### Volume per atom of K4SnO4 (P-1) as a function of biaxial strain in the (001) plane

The biaxial strain in the (001) plane at which the volume per atom of K4SnO4 (P-1) reaches 19.732 Å³, within 0.010 Å³, is sought by calculations with PBEsol in VASP. Only the settings -1.5, -1, -0.5 and 0 % are available for runs.

A value of 19.641 Å³ results from the initial run at -1.5 %. Because stretching a crystal usually gives it more volume, and the value so far is too low, the search was moved to -1 %. A value of 19.738 Å³ was found. The result is close enough to 19.732 Å³, so the search is ended. In total, two runs were made.